# A crystal with a chosen volume per atom, picked from crystals that contain oxygen

This entry searches 10 crystals that contain oxygen for one with a volume per atom of 13.50 Å³, within 0.10 Å³. Candidates are calculated one by one with r2SCAN in the unnamed plane-wave code. Known mean atomic mass for each candidate:

<table>
<tr><th>candidate</th><th>structure</th><th>mean atomic mass (u)</th></tr>
<tr><td>AlInCu2O5</td><td>P6_3/mmc</td><td>39</td></tr>
<tr><td>BaSr3O4</td><td>Pm-3m</td><td>58</td></tr>
<tr><td>Sr2AlO4</td><td>I4/mmm</td><td>38</td></tr>
<tr><td>BiPO4</td><td>Cmcm</td><td>51</td></tr>
<tr><td>VPb2O4</td><td>I4/mmm</td><td>76</td></tr>
<tr><td>MgSiO3</td><td>R3c</td><td>20</td></tr>
<tr><td>HfSi3Ge2Sn2O16</td><td>Pmm2</td><td>38</td></tr>
<tr><td>ZrSiO4</td><td>P-4m2</td><td>31</td></tr>
<tr><td>TiInO3</td><td>cubic perovskite</td><td>42</td></tr>
<tr><td>Ca2Ga2O5</td><td>Ima2</td><td>33</td></tr>
</table>

The choice follows a trend seen in earlier results for crystals that contain oxygen. There, a higher mean atomic mass mostly means a larger volume per atom.

Starting with TiInO3 gives a volume per atom of 11.69 Å³.

The result is below the target. BaSr3O4 has a higher mean atomic mass (58 u) and is tried next. It gives 18.32 Å³.

A linear estimate from the last two results gives a mean atomic mass of about 46 u. The nearest candidate left is BiPO4 (51 u). Result: 13.43 Å³.

That matches 13.50 Å³. Search done after three runs.